For Sr2VO4 (I4/mmm), we are looking for the biaxial strain in the (001) plane that gives a density of 5.403 g/cm³ within 0.010 g/cm³. Each run is a PBEsol calculation in VASP. Only -1.5, -0.75, 0, +0.75 and +1.5 % are open to us as settings for the runs.

First up is the run at 0 %, which gives 5.346 g/cm³. So far the result is too low. Since stretching a crystal usually lowers its density, we moved to -1.5 % next, and that gave 5.449 g/cm³. The linear estimate from the two most recent runs is about -0.83 %, so we went to the nearest available setting, -0.75 %. That gives 5.397 g/cm³. With that inside the tolerance, we can stop. The search used three runs altogether.